This part of the data set asks at which biaxial strain in the (001) plane the band gap of ZrHfO4 (P-4m2) reaches 5.54 eV, within 0.06 eV. The answer comes from calculations with HSE06@PBE in GPAW 26.7.0. The calculations use structures that had first been relaxed with PBEsol. The data set contains runs for 0, +1.5, +3 and +4.5 %, and for no other settings.

The search starts at 0 %, where the result is 6.29 eV.

The first run used a setting at one end of the available range, and its value came out too high. Only settings on one side of it remain, so the next run uses +1.5 %. It gives 6.00 eV.

The last two runs define a straight line that meets the target at about +3.9 %. The nearest setting available is +4.5 %, where the calculation gives 5.37 eV.

From a straight line through the last two points, the target lies at about +3.7 %. The run at +3 %, which is closest to that, gives 5.68 eV.

The search ends without a match. Of the available settings, +3 % and +4.5 % are neighbours, and their results fall on either side of 5.54 eV. Neither lies within the tolerance. The nearer one is +3 %, at 5.68 eV. Interpolating linearly between them gives about +3.7 % for the target.